# Finding the strain along [010] under uniaxial stress that gives Sr2MnO3 (Immm) a target volume per atom

At what strain along [010] under uniaxial stress does the volume per atom of Sr2MnO3 (Immm) come to 14.799 Å³, within 0.007 Å³? To find out, we ran r2SCAN calculations in the unnamed code at several settings. Runs are only possible at the following settings: -1, -0.5, 0, +0.5 and +1 %.

Starting from 0 %, the result is 14.723 Å³. Our current value is too low. Physics points the way here: stretching a crystal usually gives it more volume. Following that, we moved to +1 % and obtained 14.798 Å³. The result is within the tolerance, which completes the search after two runs.